## Selection of a crystal by band gap from crystals of space group P-1

Among 8 crystals of space group P-1, we search for one with a band gap of 2.54 eV, within 0.10 eV. Candidates are calculated one at a time with PBEsol in GPAW. The underlying structures come from a prior relaxation with PBE. Each candidate's mean atomic mass is already available, as listed below.

```
candidate,mean atomic mass (u)
SiGe2SnO8,35.00
TiTlAsSe5,90.25
MnCuO2,37.62
Na2NiH4Se2O10,22.45
MgMoH2O5,22.47
CaAs2H4O8,21.46
MgAs2H4O8,20.41
SrAs2H4O8,24.63
```

For crystals of space group P-1, earlier results show that a higher mean atomic mass mostly goes with a smaller band gap, and the choice of candidates follows this. The search begins with SiGe2SnO8, at 1.40 eV. Too low, so we move to a lower mean atomic mass: CaAs2H4O8, with 21.46 u, gives 3.74 eV. A straight line through the last two points meets the target at a mean atomic mass of about 28.40 u, so SrAs2H4O8 (24.63 u) is next. It gives 3.74 eV. After three runs, the search ends without a match. The results so far and the rule guiding the search place the wanted mean atomic mass between 24.63 u and 35.00 u, and no untried candidate falls in that range. The closest result was that of SiGe2SnO8, at 1.40 eV.